We calculate the longitudinal speed of sound of 10 crystals of two elements one by one with PET-OMat-S in UPET until one reaches 5.31 km/s within 0.10 km/s. For each candidate, the mean nearest-neighbour distance is already known from earlier calculations:

```
candidate   structure  mean nearest-neighbour distance (Å)
ScPd3      Cu3Au type                                 2.83
MgO          wurtzite                                 1.99
Pd3Ir           P-3m1                                 2.75
CoCu             R-3m                                 2.49
Cu3N        ReO3 type                                 1.91
Ni3Pd      Cu3Au type                                 2.57
Si5C3           P-43m                                 2.00
Co3Rh      Cu3Au type                                 2.56
TaCu5            C2/m                                 2.55
Co2Cu       CdI2 type                                 2.44
```

For crystals of two elements, earlier results link a larger mean nearest-neighbour distance to a mostly lower longitudinal speed of sound, and the search relies on this link.

For the first candidate, TaCu5, the calculation yields 4.39 km/s. The value falls short of the target, so we move to Co2Cu, whose mean nearest-neighbour distance of 2.44 Å is smaller. It gives 5.56 km/s. A linear estimate from the last two results places the target near a mean nearest-neighbour distance of 2.46 Å. The nearest remaining candidate is CoCu (2.49 Å), which yields 5.41 km/s. The result matches the target within the tolerance, which identifies this crystal as the one sought.